Setting the minimum direct gap of W2Te3S (single layer) by varying the biaxial strain in its plane

At which biaxial strain in its plane does the minimum direct gap of W2Te3S (single layer) reach 1.30 eV, within 0.02 eV? Calculations with PBEsol in VASP answer this. Runs can only be done at -1.5, 0, +1.5 and +3 %. Nothing in between is available.

At 0 %, the first calculation yields 1.24 eV.

The value is below the target. To find the direction, a second run is made at +3 %, giving 0.95 eV.

Moving in the opposite direction, to -1.5 %, gives 1.29 eV.

This meets the tolerance, which ends the search after three runs.